**Search over strain along [001] under uniaxial stress for a set density in InH2F (P4/mmm)**

The aim is to find the strain along [001] under uniaxial stress at which the density of InH2F (P4/mmm) reaches 3.688 g/cm³, to within 0.005 g/cm³. Calculations with r2SCAN in VASP are used for this. No settings other than -1.5, -0.75, 0, +0.75 and +1.5 % are available for calculation.

The first run, at 0 %, gives 3.733 g/cm³. The value so far is too high. Since stretching a crystal usually lowers its density, the next setting is +0.75 %, which gives 3.710 g/cm³. A straight line through the last two runs reaches the target at about +1.47 %. The nearest available setting is +1.5 %, which gives 3.689 g/cm³. That is close enough to 3.688 g/cm³, and the search finishes here.